Target: an ionisation energy of 5.472 eV, within 0.050 eV, among 12 films that contain aluminium. Calculations run one candidate at a time, with r2SCAN+D3(BJ) in VASP. Geometries come from an earlier relaxation with PBE. Known band gap of the candidates, taken from earlier calculations:

```
candidate         crystal structure    film  band gap (eV)
Al4SbAsP2(11-20)                R3m   6.1 Å          0.287
AlGa4Sb5(11-20)                 R3m   6.6 Å          0.286
AlBSbAs(11-20)                  R3m   3.9 Å          1.541
AlInSbP(11-20)                 P3m1   8.5 Å          1.135
Al2GaAs2N(100)                 Imm2   7.6 Å          1.713
AlIn2AsP2(11-20)               P3m1   8.3 Å          1.703
Al3As2P(11-20)                 P3m1   8.0 Å          1.546
Al2TeC(11-20)                   R3m  11.0 Å          0.878
Al2AsP(11-20)                  P3m1   7.9 Å          2.132
Al2Ga3P5(11-20)                 R3m   3.9 Å          2.337
Al2O3(0001)                    R-3c  17.5 Å          5.582
Al2CS(11-20)                    R3m  10.4 Å          1.230
```

Guide for the choice: in earlier results for films that contain aluminium, band gap and ionisation energy mostly rise together, a larger band gap with a higher ionisation energy. First candidate: Al3As2P(11-20), with an ionisation energy of 5.769 eV. Since the value is too high, Al2TeC(11-20) is tried next for its smaller band gap of 0.878 eV. It gives 4.733 eV. Linear estimate from the last two results: a band gap of about 1.354 eV. Next is Al2CS(11-20) (1.230 eV), the closest left, with 4.901 eV. To raise the result, the next crystal has a larger band gap: AlBSbAs(11-20), at 1.541 eV. Its calculation gives 5.511 eV. Close enough to 5.472 eV, so this crystal is the one looked for.